An ionisation energy of 3.933 eV, within 0.200 eV, is wanted from one of 13 films with (010) faces. Calculations with r2SCAN in the unnamed plane-wave code test the candidates one after another.

The table below shows the mean nearest-neighbour distance of each candidate, as found in earlier calculations.

\begin{tabular}{lrrr}
\hline
candidate & crystal structure & film & mean nearest-neighbour distance (Å) \\
\hline
MgZn3O4(010) & Cm & 8.1 Å & 1.92 \\
HfO2(010) & P2\_1/c & 10.4 Å & 2.03 \\
Mg2ZnCdO4(010) & Amm2 & 12.0 Å & 1.96 \\
KCSN(010) & Pbcm & 13.1 Å & 1.71 \\
GaAlP2(010) & Pmc2\_1 & 13.3 Å & 2.33 \\
SrZnO2(010) & Pnma & 6.6 Å & 2.05 \\
Sr2ZnBiP(010) & P2\_1/m & 6.7 Å & 2.67 \\
Lu2YN3(010) & Immm & 7.2 Å & 2.32 \\
NiWO4(010) & P2/c & 5.6 Å & 1.81 \\
CuWO4(010) & P2/c & 16.6 Å & 1.85 \\
Li3Al2GaO6(010) & C2/m & 8.5 Å & 1.88 \\
Sc2TeS2(010) & Immm & 10.1 Å & 2.57 \\
NbNiO4(010) & P2/c & 10.9 Å & 1.88 \\
\hline
\end{tabular}

Earlier results for films with (010) faces link the two properties: a larger mean nearest-neighbour distance usually means a lower ionisation energy. We use this to choose.

We start with Sc2TeS2(010), which gives 5.745 eV. Since the value is too high, the next candidate has a larger mean nearest-neighbour distance. That is Sr2ZnBiP(010), with 2.67 Å. Its result is 3.874 eV. This crystal fits. No further candidate is needed.